UPET 0.3.1 calculations with PET-OMat-S guide the search. The target is a mean nearest-neighbour distance of 2.335 Å for La4Y2O9 (C2/m), within 0.001 Å. We vary the biaxial strain in the (001) plane. Our data set gives results at -2.25, -1.5, -0.75 and 0 % only.

At 0 % the calculation gives 2.338 Å.

Physics points the way here: stretching a crystal usually moves its atoms apart. With the value too high, we pick -1.5 %. The result is 2.331 Å.

The linear estimate from the last two runs is about -0.64 %. The nearest setting we can use is -0.75 %. The result is 2.335 Å.

The result is within the tolerance, so no further run is needed.

Here are all the runs in order.

```json
[
  {"strain (%)": 0, "mean nearest-neighbour distance (Å)": 2.338},
  {"strain (%)": -1.5, "mean nearest-neighbour distance (Å)": 2.331},
  {"strain (%)": -0.75, "mean nearest-neighbour distance (Å)": 2.335}
]
```